# Selecting from films that contain tellurium by target ionisation energy

One candidate at a time, the ionisation energy of 13 films that contain tellurium is calculated with HSEsol in VASP 6.6.1 until one comes to 4.964 eV within 0.040 eV. All structures were relaxed with PBEsol before these calculations.

For each candidate, the band gap from earlier calculations is as follows.

| candidate | crystal structure | film | band gap (eV) |
|---|---|---|---|
| ZnCdTeSe(11-20) | P3m1 | 8.5 Å | 2.4 |
| CdPbTeSe(11-20) | R3m | 4.3 Å | 2.2 |
| ScInTeS(11-20) | – | 7 Å, Te at the surface | 1.4 |
| Cd3TeSe2(11-20) | P3m1 | 4.4 Å | 2.7 |
| Ge5Te2Se2S(010) | Cm | 4.0 Å | 1.9 |
| Pb3Te2Se(10-10) | P-3m1 | 15.5 Å | 0.9 |
| Pb5Te4Se(11-20) | R-3m | 9.0 Å | 1.3 |
| CdHgTeSe(11-20) | R3m | 4.5 Å | 2.3 |
| Pb2TeSe(010) | – | 8 Å, Se at the surface | 0.9 |
| HgCdTe2(100) | Pmn2_1 | 4.6 Å | 2.6 |
| BaTe(110) | rock salt | 4.9 Å | 3.1 |
| TaAlTeO3(001) | – | 10 Å, Te at the surface | 0.6 |
| Cd2HgTe2Se(11-20) | P3m1 | 6.7 Å | 1.9 |

Earlier results for films that contain tellurium show that those with a larger band gap mostly have a higher ionisation energy, which guides the choice.

1. The search starts with Ge5Te2Se2S(010), which gives 5.483 eV.
2. Too high, so the search moves to a smaller band gap and takes Pb3Te2Se(10-10), with 0.9 eV. The result is 4.926 eV.

The search ends with this crystal, which meets the target after two runs.